Finding the strain along [001] under uniaxial stress at which CsCdF3 (cubic perovskite) reaches a target minimum direct gap

For CsCdF3 (cubic perovskite), the aim is to find the strain along [001] under uniaxial stress at which the minimum direct gap comes to 5.14 eV, within 0.01 eV, using r2SCAN calculations in VASP. Only the settings 0, +1.2, +2.4 and +3.6 % were available for the runs.

A first run is made at 0 % and gives 5.26 eV. A value that is too high at an end of the range leaves just one direction to go. So the search moves to +1.2 %. This run gives 5.20 eV. A straight line through the last two runs reaches the target at about +2.4 %. The nearest available setting is +2.4 %, and it gives 5.14 eV. Here the tolerance is met, and the search stops after three runs in total.